This report covers a search among 11 crystals of space group Pm for a mean nearest-neighbour distance of 2.8004 Å within 0.0100 Å. Each candidate is calculated separately with PBE+D3(BJ) in VASP.

The mean atomic mass is already known for all candidates and is listed as follows.

```
candidate      mean atomic mass (u)
Sb8Te5SeS6                    94.17
HfSnP2Cl2                     71.67
Ta3WSe5S3                    101.48
Bi2Sb2TeSe2S3                104.32
Bi4Sb4TeSe11                 115.96
ReW2MoSeS7                    79.44
ZrTiSe2S2                     60.19
Ti2IBr2Cl3                    61.10
ScVAs3I3                      87.67
In2SeS                        85.17
WMoTe4                       131.70
```

In earlier results for crystals of space group Pm, mean atomic masses and mean nearest-neighbour distances mostly moved in the same direction: a higher mean atomic mass, a larger mean nearest-neighbour distance. This trend guides the selection here.

HfSnP2Cl2 is calculated first and gives 2.4322 Å. The value falls short of the target. Next is Bi4Sb4TeSe11, which has a higher mean atomic mass (115.96 u). Result: 2.8723 Å. A straight line through the last two results puts the target at a mean atomic mass of about 108.72 u. Of the remaining candidates, Bi2Sb2TeSe2S3 (104.32 u) is nearest. It gives 2.7965 Å. That matches the target of 2.8004 Å, so this crystal is the one sought. The search is complete after three runs.